## Required thickness of a film with (010) faces for a target band gap in MgZn2O3 (Imm2)

For MgZn2O3 (Imm2), which thickness of a film with (010) faces gives a band gap of 1.85 eV within 0.02 eV? Calculations with PBE in SIESTA answer this. Results can be obtained only for 4.9, 9.8, 14.7 and 19.6 Å.

At 4.9 Å, the first calculation gives 2.02 eV.

Too high on the first run, which used an end setting. The remaining settings all lie on one side. Next: 14.7 Å. Result: 1.70 eV.

Bracket: 4.9 Å to 14.7 Å. Next setting inside the bracket: 9.8 Å. Result: 1.86 eV.

This is within the tolerance. The search ends after three runs.